This search concerns SnO (Pnma) and its band gap. The target is 2.507 eV, with a tolerance of 0.040 eV. The setting to vary is the number of layers, and the runs use rVV10 in VASP. The available settings are limited to 1, 2, 3 and 4 layers.

The first setting tried is 3 layers. The calculation gives 1.812 eV. The first value lies below the target. One run cannot tell which way to move. A second run at 2 layers gives 2.084 eV. The last step helped but did not go far enough. The next run, at 1 layer, goes further. It gives 2.501 eV. That meets the target of 2.507 eV. No further runs are needed.